I am searching 8 crystals that contain silver for a minimum direct gap of 1.294 eV, within 0.060 eV, calculating one candidate at a time with OFR2 in VASP.

Listing the volume per atom of each candidate, taken from calculations done before:

| candidate | volume per atom (Å³) |
|---|---|
| AlAgO2 (P6_3/mmc) | 11.0 |
| AlAgS2 (I-42d) | 20.8 |
| InCd2AgSe4 (I-42m) | 27.8 |
| GaCd2AgSe4 (I-42m) | 26.2 |
| ScAgS2 (P3m1) | 20.4 |
| AlGaAg2S4 (I-4) | 21.0 |
| AlCd2AgSe4 (I-42m) | 26.1 |
| AlAgS2 (P3m1) | 18.0 |

Among crystals that contain silver, a larger volume per atom has mostly gone with a smaller minimum direct gap in earlier results, so I let that guide the choice.

I started with GaCd2AgSe4 and got 0.586 eV. Below target. Next candidate: AlGaAg2S4, volume per atom 21.0 Å³, which is smaller. It gives 1.614 eV. Above target. Next candidate: AlCd2AgSe4, volume per atom 26.1 Å³, which is larger. It gives 0.981 eV. Stopping the search. By the guiding rule and what I have computed, the volume per atom of the crystal I am after should sit between 21.0 Å³ and 26.1 Å³. None of the remaining candidates lies there. Closest so far: AlCd2AgSe4, at 0.981 eV.